The aim was a band gap of 1.622 eV for W4SeS7 (Pm), within 0.006 eV, by adjusting the strain along [010] under uniaxial stress. All runs were GFN1-xTB calculations in tblite. The set-up only allows runs at -1, -0.5, 0, +0.5 and +1 %, so I can't check any intermediate values.

To begin with I did a run at +0.5 % and got 1.674 eV.

That is above the target. To see which way the value moves, a second run was needed, and at −0.5 % it gave 1.741 eV.

A straight line through the last two runs reaches the target at about +1.28 %. The nearest available setting is +1 %, which gave 1.625 eV.

That falls within the tolerance, so no further runs were needed.

Below is a summary of each run mentioned above, kept in the order I ran them.

| strain (%) | band gap (eV) |
|---|---|
| 0.5 | 1.674 |
| −0.5 | 1.741 |
| 1 | 1.625 |